## Which of the crystals that contain sulfur has the wanted minimum direct gap?

The task is to find which of 11 crystals that contain sulfur has a minimum direct gap of 1.299 eV, within 0.100 eV. The minimum direct gap is calculated one candidate at a time with LDA in GPAW. For the crystal structures, a relaxation with another method, r2SCAN, was done first.

The mean atomic mass of every candidate was known beforehand. Here it is:

```
candidate,mean atomic mass (u)
Mg3HgTe2S2 (P3m1),74
ZnGa2S4 (I-4),48
Ba2CdS3 (Pnma),81
AlInHgTe2S2 (C2),95
CdSnS2 (P-4m2),74
Zn2CdSeS2 (Cmc2_1),64
SrSO3 (P2_1/m),34
Mg5PbSe3S3 (Cm),55
BeS (zinc blende),21
Ca2TeS (R-3m),60
CaAlSbS (R3m),55
```

For crystals that contain sulfur, earlier results suggest a trend: the mean atomic mass and the minimum direct gap tend to move in opposite directions, so those with a higher mean atomic mass mostly have a smaller minimum direct gap. This guides which one to pick. Starting with CdSnS2, the calculated minimum direct gap is 0.794 eV. Since the value falls short, the next candidate is Zn2CdSeS2, whose mean atomic mass of 64 u is lower. The result is 1.256 eV. This crystal is the answer, since its result is within the tolerance of the target.